### Finding the share of Nb replaced by Ti that gives Nb (bcc) the wanted volume per atom

At what share of Nb replaced by Ti does Nb (bcc) reach a volume per atom of 18.107 Å³, within 0.050 Å³? To find out, I run calculations with PBE in VASP 6.6.1. For reference, the settings that can be run are 0, 25, 50, 75 and 100 %. Values in between cannot be computed directly.

Starting at 50 %, the calculation gives 17.372 Å³.

The result lies below the target, and the direction is not yet known. A run at 25 % gives 17.787 Å³.

A straight line through the last two runs reaches the target at about 6 %. The nearest available setting is 0 %, which gives 18.095 Å³.

This lies within the tolerance of the target, so the search ends here.